Among 9 crystals of space group R3m that contain phosphorus, we look for a minimum direct gap of 2.11 eV, within 0.06 eV. One candidate at a time, PBEsol calculations in the unnamed code give the minimum direct gap. For each candidate, we already know the formation energy from previous calculations. The table collects these values.

```json
[
  {"candidate": "Ga3PO7", "formation energy (eV/atom)": -2.0636},
  {"candidate": "Rb4CdAsP", "formation energy (eV/atom)": -0.3453},
  {"candidate": "Cs4CdAsP", "formation energy (eV/atom)": -0.3812},
  {"candidate": "K4CdAsP", "formation energy (eV/atom)": -0.3657},
  {"candidate": "AlGa3As2P2", "formation energy (eV/atom)": -0.3848},
  {"candidate": "AlGa4P4N", "formation energy (eV/atom)": -0.3869},
  {"candidate": "Al6GaP7", "formation energy (eV/atom)": -0.5536},
  {"candidate": "Ga3B2P5", "formation energy (eV/atom)": -0.1884},
  {"candidate": "Al3Ga2AsP4", "formation energy (eV/atom)": -0.4762}
]
```

Earlier results for crystals of space group R3m that contain phosphorus show that those with a higher formation energy mostly have a smaller minimum direct gap. We use this to guide the choice.

1. The first candidate is Cs4CdAsP, and its minimum direct gap comes out as 1.00 eV.
2. This is too low, so we move to a crystal with a lower formation energy: Al6GaP7, with −0.5536 eV/atom. It gives 2.12 eV.

That makes this crystal the one we want, and we stop here.